For ZnSiO3 (R32), the biaxial strain in the (0001) plane is sought at which the density equals 5.33 g/cm³, within 0.01 g/cm³. Calculations with rigid-ion Morse, carried out in LAMMPS 22 Jul 2025, provide the answer. Calculations can be performed only at the following settings: -1, 0, +1 and +2 %.

The initial run is made at 0 %. It gives 5.25 g/cm³.

The next run uses -1 % and gives 5.33 g/cm³. This setting was chosen because the value so far was too low, and stretching a crystal usually lowers its density.

The result is thus close enough to the target, and the search is complete after two runs.